**Finding the biaxial strain in the (0001) plane that gives LuYO3 (P-3m1) a chosen density**

This search uses PBEsol in VASP 6.6.1 to find the biaxial strain in the (0001) plane at which LuYO3 (P-3m1) reaches a density of 8.12 g/cm³ within 0.01 g/cm³. Only a fixed set of settings is available for the runs, namely -0.5, 0, +0.5 and +1 %.

We begin at 0 % and obtain 8.15 g/cm³. The result so far is too high. Since stretching a crystal usually lowers its density, the next setting should lie on the side that corrects this, so we ran +1 %, which gave 8.08 g/cm³. Assuming the result changes linearly through the last two runs, the target lies at about +0.43 %. Using the nearest possible setting, +0.5 %, we obtain 8.12 g/cm³. This meets the target within the tolerance, and the search stops here. All together, three runs were made.